Finding the thickness of a film with (110) faces that gives GaAlAs2 (I-42d) a chosen electron affinity

We want to know at which thickness of a film with (110) faces the electron affinity of GaAlAs2 (I-42d) comes to 4.24 eV, allowing a deviation of 0.04 eV. Calculations with mBEEF in VASP give the answer. Note the two steps: the structures were relaxed with HSE06, and the properties were calculated afterwards with a different method. The set of allowed settings is limited to 6, 10, 14 and 18 Å.

The search begins with a run at 10 Å, which gives 4.37 eV.

We are above the target, but one run cannot tell us the direction. A second run at 18 Å gives 4.21 eV.

This meets the tolerance, and the search finishes.